Calculations with r2SCAN, done in the unnamed plane-wave code, are used to find the thickness of a film with (001) faces at which the electron affinity of Sr2NF (Fd-3m) comes to 1.35 eV, within a tolerance of 0.01 eV. For reference, the available settings are 5.3, 7.9, 10.6 and 13.2 Å, and no others.

A first run is made at 5.3 Å. The result is 1.47 eV. A value above the target at the outermost setting leaves settings on one side only. The next, 7.9 Å, yields 1.41 eV. That was a step in the right direction, though too short. At 10.6 Å, further along, the result is 1.35 eV. The value is now close enough to 1.35 eV, and the search ends after three runs.